The target is a Young's modulus of 49.8 GPa for Ga6As5P (Cm), within 0.9 GPa. We calculate with SevenNet-0 in SevenNet to locate the share of Ga replaced by In that gives it. Runs are available at 16.7, 50, 83.3 and 100 % and at no other setting.

A first calculation at 50 % gives 58.4 GPa. The value lies above the target. With only one run, the direction is unclear, so a second run at 16.7 % follows and gives 66.8 GPa.

A straight line through the last two runs reaches the target at about 84 %. The nearest available setting, 83.3 %, gives 52.2 GPa. The last two runs define a straight line that hits the target at about 94 %. We calculate at the nearest available setting, 100 %, which gives 47.6 GPa. Settings 83.3 % and 100 % are neighbours, and their results enclose the target of 49.8 GPa. Neither result lies within the tolerance, so the search stops without a match. The nearest result belongs to 100 % (47.6 GPa), and a straight line between the two reaches 49.8 GPa at roughly 92 %.